At which biaxial strain in the (0001) plane does the bulk modulus of ScGaN2 (R-3m) come to 211.74 GPa, within a tolerance of 1.00 GPa? Calculations with PBEsol, carried out in Quantum ESPRESSO 7.5, are used to answer this. Runs were possible at -0.5, 0, +0.5 and +1 % only, and the discussion below is confined to these settings.

Beginning at −0.5 %, the first run returns 227.05 GPa.

An extreme setting was chosen for the first run, and the result exceeds the target. Consequently the search is confined to one side of the range. The next run, at +0.5 %, returns 211.99 GPa.

The deviation from the target is within the tolerance. The search is accordingly complete after two runs.